### Screening of crystals that contain indium for a target minimum direct gap

Which of 8 crystals that contain indium has a minimum direct gap of 0.650 eV, within 0.060 eV, is determined by calculating the minimum direct gap for one candidate at a time with HSE06 in VASP 6.6.1. The geometries used here were obtained from an earlier relaxation with r2SCAN. The mean atomic mass is already known for each candidate and is listed below.

```json
[
  {"candidate": "GaInN2", "structure": "I-42d", "mean atomic mass (u)": 53},
  {"candidate": "In3CuSb2Te2", "structure": "P-4m2", "mean atomic mass (u)": 113},
  {"candidate": "YSc4In3N8", "structure": "Pm", "mean atomic mass (u)": 45},
  {"candidate": "In2BP3", "structure": "I-4m2", "mean atomic mass (u)": 56},
  {"candidate": "AlGa4In3Sb8", "structure": "Pm", "mean atomic mass (u)": 102},
  {"candidate": "AlGaIn4N6", "structure": "P3m1", "mean atomic mass (u)": 53},
  {"candidate": "YSc2InN4", "structure": "Pmmm", "mean atomic mass (u)": 44},
  {"candidate": "ScZnInO4", "structure": "R3m", "mean atomic mass (u)": 41}
]
```

A trend is known from earlier results for crystals that contain indium: a higher mean atomic mass mostly goes with a smaller minimum direct gap. It is applied here to guide the choice.

The search starts with AlGaIn4N6, which gives 1.318 eV.

As the last value lies above the target, In2BP3, with a higher mean atomic mass of 56 u, follows. It yields 1.089 eV.

A higher mean atomic mass is sought because the last value is too high. The candidate AlGa4In3Sb8 (102 u) is taken and gives 0.182 eV.

From the results so far and the rule guiding the search, a mean atomic mass between 56 u and 102 u is indicated for the wanted crystal. No untried candidate falls in this range, and the search is ended after three runs. The closest result was obtained for In2BP3, with 1.089 eV.